At what biaxial strain in the (001) plane does the volume per atom of AlP (zinc blende) reach 20.66 Å³, to within 0.04 Å³? We answer this with calculations using PBEsol in ABINIT 10.8.3. Only the settings -2, -1, 0, +1 and +2 % are open to calculation, and no values in between can be tried.

Our first calculation is made at 0 %. It gives 20.45 Å³. So far the value is too low. Physics gives a clear hint here: stretching a crystal usually gives it more volume. Following that hint, we move to +2 % and obtain 20.82 Å³. A straight line through the last two runs reaches the target at about +1.1 %. The nearest setting available is +1 %, which gives 20.64 Å³. This meets the tolerance, and no further runs are needed.